The pressure that gives PbSe (rock salt) a chosen Poisson's ratio

Calculations with PBEsol, run in Quantum ESPRESSO 7.5, were used to find the pressure that brings the Poisson's ratio of PbSe (rock salt) to 0.3168, allowing a deviation of 0.0030. For this question the available runs cover 0, 2, 4, 6 and 8 GPa only.

Starting at 0 GPa, the calculation gives 0.2628.
The opening run sat at the end of the available range and fell short of the target. Only one direction is left to try, so 2 GPa follows, with a result of 0.2815.
Taking a straight line through the previous two runs, the target falls at about 5.8 GPa, and the closest setting that can be used, 6 GPa, produces 0.3055.
A linear estimate from the last two results puts the target near 7.9 GPa, so the next run is at 8 GPa, the closest setting available, and gives 0.3148.
This meets the target of 0.3168 within the tolerance, and the search is complete.